The question for AlGa2P3 (Cc) is at which share of P replaced by As its effective hole mass reaches 0.185 mₑ, within 0.007 mₑ. We are answering it with PBEsol calculations in VASP. For now, the set of settings we can run is limited to 16.7, 50, 83.3 and 100 %.

We started at 50 % and got 0.246 mₑ. Since the value is too high and one run can't show the direction, we checked 16.7 % as well, which gives 0.294 mₑ. Following a straight line through the last two runs, the target should be near 92 %. At 100 %, the nearest setting available, we get 0.155 mₑ. Drawing a straight line through the last two results puts the target near 82 %. We ran the closest available setting, 83.3 %, and got 0.187 mₑ. This is close enough to the target of 0.185 mₑ, and we stop after four runs.